Candidates: 14 crystals that contain silicon. The minimum direct gap of each is calculated in turn with LDA in GPAW until one reaches 1.119 eV within 0.100 eV. The geometries used here come from an earlier relaxation with r2SCAN.

The candidates and their known mean atomic mass values are as follows.

| candidate | structure | mean atomic mass (u) |
|---|---|---|
| Si3SnO8 | P3m1 | 28 |
| Mg2TiSiO6 | Cm | 22 |
| SiGe5N8 | R-3m | 36 |
| Si2Sn | I-4m2 | 58 |
| MgSiAs2 | I-42d | 51 |
| Si9Ge | I-4 | 33 |
| Si2GeSnO8 | P-1 | 31 |
| CrSi2 | P6_222 | 36 |
| Ru4Si3Ge | R3 | 70 |
| ZrSiO4 | F-43m | 31 |
| ZrHf2SiO8 | P-42m | 50 |
| TiSi2GeO8 | P-1 | 25 |
| Si5Ge3 | Cmm2 | 45 |
| SiC | Iba2 | 20 |

The choice of candidate follows a trend seen in earlier results for crystals that contain silicon. There, a higher mean atomic mass mostly comes with a smaller minimum direct gap. First run: ZrSiO4, giving 4.881 eV. Since the value exceeds the target, Ru4Si3Ge is chosen next for its higher mean atomic mass of 70 u. Result: 0.279 eV. Joining the last two results by a straight line gives a mean atomic mass of roughly 63 u for the target. The closest candidate left is Si2Sn, with 58 u. It gives 0.265 eV. The rule of thumb fails for Si2Sn, whose result moved away from the target. The mean atomic mass is not the sole influence. Further candidates follow. To raise the value, a crystal with a lower mean atomic mass is taken: ZrHf2SiO8, at 50 u. Its result is 3.804 eV. A straight line through the last two results places the target at a mean atomic mass of about 56 u. Of the remaining candidates, MgSiAs2 is nearest, at 51 u, and gives 1.186 eV. This crystal is the one sought. The search is complete.